**Adjusting biaxial strain in the (001) plane to reach a set in-plane stress for BN (zinc blende)**

At which biaxial strain in the (001) plane does the in-plane stress of BN (zinc blende) reach -19.140 GPa, within 2.000 GPa? This is answered with r2SCAN calculations in VASP 6.6.1. The accessible settings are limited to -2, -1, +1 and +2 %, and no intermediate values can be run.

The search starts at +2 %, which gives 17.128 GPa.

Because more stretching needs more tensile stress, a value that is too high indicates which side to search next. The choice is +1 %, giving 8.880 GPa.

Drawing a straight line through the last two results points to about -2.4 %. At -2 %, the nearest setting available, the result is -19.866 GPa.

That result lies within the tolerance, so the search stops here after three runs.